# Target strain normal to the plane for TaNbCN (P4/mmm): search over the biaxial strain in the (001) plane

Sought is the biaxial strain in the (001) plane at which TaNbCN (P4/mmm) has a strain normal to the plane of 1.0 % (within 0.1 %). Calculations with r2SCAN in VASP 6.6.1 are used for this. Only the settings -2.4, -1.2, +1.2 and +2.4 % can be used for the runs.

A first run at −1.2 % gives 0.5 %. Because a crystal that is stretched in a plane usually gets thinner across it, a value that is too low indicates on which side the next setting should lie. The setting −2.4 % was taken and yielded 1.0 %. Since the tolerance is satisfied, the search stops at this point, after two runs.